Our target is a strain normal to the plane of -0.9 % for TaNbP2 (Imm2), with a tolerance of 0.1 %. The quantity to vary is the biaxial strain in the (010) plane. Calculations are done with PET-OMat-S in UPET. Only the settings -1, -0.5, +0.5 and +1 % are available for the calculations.

We begin at -1 %. The result is 0.9 %. The value so far is too high. We know that a crystal that is stretched in a plane usually gets thinner across it. This tells us which side to search. The next setting is +0.5 %, and it gives -0.4 %. The linear estimate is +1.08 %. Of the available settings, +1 % is nearest. It yields -0.8 %. The tolerance is met. The search took three runs.